Which of 9 crystals that contain oxygen has an effective hole mass of 0.795 mₑ, within 0.040 mₑ? Candidates are calculated one at a time with PBE+U in Quantum ESPRESSO.

The following table gives the minimum direct gap of every candidate. These values come from earlier calculations.

| candidate | minimum direct gap (eV) |
|---|---|
| MgTi2PbO6 (I4mm) | 3.1 |
| HfGeO4 (Cmmm) | 1.5 |
| BaCaTiO4 (I4mm) | 2.5 |
| HfTiPb2O6 (R3m) | 2.9 |
| CaTi2PbO6 (I4mm) | 2.7 |
| HfTiPb2O6 (P4mm) | 2.9 |
| LaCuSO (P4/nmm) | 2.2 |
| BaTiPbO4 (I4mm) | 2.6 |
| ZrGeO4 (Cmmm) | 1.3 |

The choice was guided by earlier results for crystals that contain oxygen, in which a larger minimum direct gap mostly comes with a smaller effective hole mass.

HfGeO4 is calculated first. Its effective hole mass is 1.733 mₑ. Because the result is too high, HfTiPb2O6 (R3m) is calculated next, as its minimum direct gap of 2.9 eV is larger. It gives 0.680 mₑ. From the last two results, a linear estimate gives roughly 2.7 eV for the minimum direct gap. The candidate left that comes nearest is CaTi2PbO6 (2.7 eV). It gives 0.819 mₑ. Since the result agrees with 0.795 mₑ, this crystal is the one that was looked for.